Minimum direct gap of Y2Sc2GaN5 (R3m) as a function of biaxial strain in the (0001) plane

For Y2Sc2GaN5 (R3m), the aim is a minimum direct gap of 0.85 eV within 0.01 eV, reached by varying the biaxial strain in the (0001) plane. The runs use PBEsol in VASP 6.6.1. Calculations are available only at the settings -3, -2, -1 and 0 %.

A first calculation at 0 % yields 1.14 eV. The value from the first run, made at the end of the available range, is too high. The search accordingly moves to the settings that remain on one side, beginning with -1 %, which gives 1.05 eV. By a linear estimate through the last two points, the target lies at about -3.2 %. The next run therefore uses -3 % and gives 0.85 eV. This is within the tolerance, and the search ends after three runs.

The table below collects the runs described above in chronological order.

| strain (%) | minimum direct gap (eV) |
|---|---|
| 0 | 1.14 |
| -1 | 1.05 |
| -3 | 0.85 |